### Finding the pressure that gives TiAl (P4/mmm) a desired minimum optical phonon frequency

The question addressed here is at which pressure the minimum optical phonon frequency of TiAl (P4/mmm) reaches 280.7 cm⁻¹, within 1.0 cm⁻¹, and it is answered by PBE calculations in CP2K 2026.2. Calculations are available only at 0, 2, 4, 6 and 8 GPa, so the answer can be given only in terms of these settings.

At 0 GPa, the initial run produces 262.9 cm⁻¹. With the first run at one end of the range producing a value that was too low, only settings lying on one side were left to examine. Of these, 2 GPa came next, and the result was 269.3 cm⁻¹. The last two runs, joined by a straight line, suggest that the target lies at about 5.6 GPa. The next run therefore uses 6 GPa, the nearest setting available, and gives 280.6 cm⁻¹. With this value inside the tolerance, the search is complete, having taken three runs in total.